**On the strain along [001] under uniaxial stress required for a target volume per atom in TaZn2 (Cmmm)**

At which strain along [001] under uniaxial stress the volume per atom of TaZn2 (Cmmm) reaches 15.672 Å³, within 0.010 Å³, is determined below by a series of PET-OMat-S calculations in UPET 0.3.1. The available runs are restricted to the settings -1.6, -0.8, 0, +0.8 and +1.6 %.

The initial run is made at 0 % and gives 15.647 Å³. It is known that stretching a crystal usually gives it more volume. With the present value too low, the appropriate next setting is +1.6 %, and it gives 15.753 Å³.

With the target between the values obtained at 0 % and +1.6 %, the next run is placed at +0.8 %. The result is 15.701 Å³. Neither 0 % nor +0.8 %, which are neighbours among the available settings, gives a result within the tolerance, although the target of 15.672 Å³ lies between them. The nearest is 0 % with 15.647 Å³. Interpolating linearly, the target would be reached at about +0.37 %.

For reference, the complete sequence of runs is tabulated below.

| strain (%) | volume per atom (Å³) |
|---|---|
| 0 | 15.647 |
| 1.6 | 15.753 |
| 0.8 | 15.701 |